### Finding the biaxial strain in the (001) plane that gives AlGaInP3 (Imm2) the wanted band gap

My target is a band gap of 1.19 eV for AlGaInP3 (Imm2), with a tolerance of 0.02 eV. I vary the biaxial strain in the (001) plane and calculate each setting with PBE+D3(BJ) in GPAW. The crystal structures used here had already been relaxed with PBE before I ran these calculations. My runs are restricted to -1.5, 0, +1.5 and +3 %.

I started at 0 %, which gives 1.41 eV. That is too high, but from one run I cannot yet say which way the setting should change. A second run at +3 % gives 1.18 eV. This result lies within the tolerance, and I ended the search at this point. Interpolated between my runs, a value of exactly 1.19 eV corresponds to roughly +2.87 %.